The goal is the biaxial strain in the (0001) plane that brings the mean nearest-neighbour distance of In7As2P5 (R3m) to 2.5989 Å, with a tolerance of 0.0004 Å. The runs use PBE in VASP. The search is limited to the settings 0, +0.5, +1 and +1.5 %.

We start at 0 % and obtain 2.5960 Å. The value so far is too low. Since stretching a crystal usually moves its atoms apart, the search moves to +0.5 %, which gives 2.5989 Å. The target of 2.5989 Å is met within the tolerance, so no further run is needed.